Crystals of space group I-4m2: search for a crystal with the required entropy at 298 K

The task was to find which of 14 crystals of space group I-4m2 has an entropy at 298 K of 44.6 J/(K·mol of atoms), within 0.8 J/(K·mol of atoms). The entropy at 298 K was calculated for one candidate at a time with PET-OMAD-S in UPET. The candidates and their known mean atomic mass were as follows.

<table>
<tr><th>candidate</th><th>mean atomic mass (u)</th></tr>
<tr><td>Be2CdS3</td><td>37.8</td></tr>
<tr><td>AlIn2Sb3</td><td>103.7</td></tr>
<tr><td>Al2InAsP2</td><td>50.9</td></tr>
<tr><td>In3As2N</td><td>84.7</td></tr>
<tr><td>AlB2As3</td><td>45.6</td></tr>
<tr><td>Al3Sb2P</td><td>59.2</td></tr>
<tr><td>Al2InN3</td><td>35.1</td></tr>
<tr><td>AlIn4P5</td><td>64.1</td></tr>
<tr><td>HfNiRuSi2</td><td>78.9</td></tr>
<tr><td>MgZn2Te3</td><td>89.6</td></tr>
<tr><td>MgZn2Se2S</td><td>57.5</td></tr>
<tr><td>MgCd2Te3</td><td>105.3</td></tr>
<tr><td>BaSrCu4O4</td><td>54.3</td></tr>
<tr><td>Zn2CdO3</td><td>48.5</td></tr>
</table>

The choice was guided by earlier results for crystals of space group I-4m2, among which a higher mean atomic mass mostly went with a higher entropy at 298 K. Run one was done for MgZn2Te3 and gave 40.4 J/(K·mol of atoms). The value was below the target. AlIn2Sb3 followed, with a higher mean atomic mass of 103.7 u, and yielded 40.5 J/(K·mol of atoms). Too low. The next candidate, MgCd2Te3, had a higher mean atomic mass (105.3 u) and gave 45.0 J/(K·mol of atoms). The requirement was met, and no further crystals were examined.